The question here is which of 12 crystals of space group P-4m2 has a volume per atom of 25.587 Å³, within 0.500 Å³. The volume per atom was calculated with MACE-MPA-0 in MACE, for one candidate at a time. The following table gives the known mean atomic mass of each candidate.

| candidate | mean atomic mass (u) |
|---|---|
| Li2Mg2AsP | 28 |
| In2PN | 69 |
| Al2PN | 25 |
| B2SbP | 44 |
| LuTaO4 | 70 |
| AlGa2SbP4 | 52 |
| Ga2PN | 46 |
| SrCu2Sb2 | 92 |
| La2MnFeSn2 | 104 |
| ScZnInC2 | 50 |
| ScGaN2 | 36 |
| AlIn2AuSb4 | 118 |

The choice is guided by earlier results for crystals of space group P-4m2: those with a higher mean atomic mass mostly also have a larger volume per atom. A first calculation for AlIn2AuSb4 gives 32.856 Å³. Too high a value calls for a lower mean atomic mass. The next candidate is SrCu2Sb2, at 92 u, and it gives 25.323 Å³. With this result, the crystal is identified after two runs.